### Biaxial strain in the (100) plane as a control parameter for the density of Ba3Ti2SnO9 (P4/mmm)

Aim of this experiment: find the biaxial strain in the (100) plane that brings the density of Ba3Ti2SnO9 (P4/mmm) to 6.202 g/cm³ (tolerance 0.007 g/cm³). Method: CHGNet 0.3.0, as implemented in the chgnet package. For this question, only the settings -1, -0.5, 0, +0.5 and +1 % are open to us in the runs.

We start at 0 % and obtain 6.237 g/cm³. Known from physics: stretching a crystal usually lowers its density. With the current value too high, the search moves to +1 % and obtains 6.167 g/cm³. A straight line through the last two runs reaches the target at about +0.50 %. The nearest available setting is +0.5 %, which gives 6.201 g/cm³. The result is within the tolerance, which completes the search. In total we made three runs.